For 14 point defects in crystals that contain nitrogen, the aim was to find one with a maximum gap near the Fermi level of 1.4 eV, within 0.1 eV. The maximum gap near the Fermi level was obtained one candidate at a time, with PBEsol in VASP. Earlier calculations have already provided the distance to the site's neighbours of every candidate. These values are listed here:

```
candidate  crystal structure                      defect  mean distance to neighbours (Å)
YSc2AlN4                  Cm   O-doped, cell of 32 atoms                           2.2923
Sc3AlN4               I4/mmm  In-doped, cell of 32 atoms                           2.3072
ZnN2O6                  Pa-3  Ge-doped, cell of 36 atoms                           1.6925
Sc4InN5                 R-3m   S-doped, cell of 30 atoms                           2.4883
Y2Sc5InN8               C222                      20% Ti                           2.1903
Sc3In2N5                C2/m  Ca-doped, cell of 30 atoms                           2.3685
YScIn2N4                 R3m  Zr-doped, cell of 32 atoms                           2.2731
AlGaInN3                Imm2  Cd-doped, cell of 30 atoms                           2.1969
GaBPN                 Pmn2_1  Hg-doped, cell of 32 atoms                           2.2097
Ge3N4                 P6_3/m  Sb-doped, cell of 28 atoms                           2.0495
Al3InB2N6                 P1                     5.56% O                           1.6329
ScIn3N4                P-43m  As-doped, cell of 32 atoms                           2.5183
GaBN2                   P3m1  Sn-doped, cell of 48 atoms                           2.0568
SiGeSnN4                  Pm  Bi-doped, cell of 28 atoms                           2.1707
```

The candidates were chosen with the help of earlier results for point defects in crystals that contain nitrogen, in which a larger distance to the site's neighbours mostly goes together with a smaller maximum gap near the Fermi level.

1. The first candidate taken was O-doped YSc2AlN4, and its maximum gap near the Fermi level came out as 0.4 eV.
2. To bring the result up, Sb-doped Ge3N4 was taken next, as its distance to the site's neighbours of 2.0495 Å is smaller. It gave 1.4 eV.

The target of 1.4 eV is met within the tolerance, so this crystal is the one that was sought.